Screening crystals that contain thallium by effective electron mass

One of 10 crystals that contain thallium is to be found whose effective electron mass is 0.310 mₑ, to within 0.020 mₑ. PBEsol calculations in VASP 6.6.1 treat one candidate at a time.

From earlier calculations, the candidates have the following minimum direct gaps:

<table>
<tr><th>candidate</th><th>structure</th><th>minimum direct gap (eV)</th></tr>
<tr><td>Cs2Tl2I3Cl3</td><td>R3m</td><td>0.93</td></tr>
<tr><td>Tl2IBr</td><td>P4/mmm</td><td>1.48</td></tr>
<tr><td>LaTa2TlO7</td><td>P4/mmm</td><td>2.28</td></tr>
<tr><td>TlSbF8</td><td>Amm2</td><td>1.65</td></tr>
<tr><td>KAl2TlF8</td><td>Cmmm</td><td>5.85</td></tr>
<tr><td>InTlS2</td><td>I4/mcm</td><td>0.65</td></tr>
<tr><td>NbTlO4</td><td>Cmmm</td><td>1.36</td></tr>
<tr><td>CsTlSn2Cl6</td><td>P4/mmm</td><td>0.55</td></tr>
<tr><td>MgZnTl2H6</td><td>Fm-3m</td><td>0.77</td></tr>
<tr><td>TlNO3</td><td>R3m</td><td>2.98</td></tr>
</table>

The choice uses a trend from earlier results for crystals that contain thallium: where the minimum direct gap is larger, the effective electron mass is mostly larger.

1. The first candidate is CsTlSn2Cl6. Its effective electron mass comes out as 0.138 mₑ.
2. Too low, so next a crystal with a larger minimum direct gap: NbTlO4, at 1.36 eV. It gives 0.316 mₑ.

With this result the target 0.310 mₑ is met, and this crystal is the answer.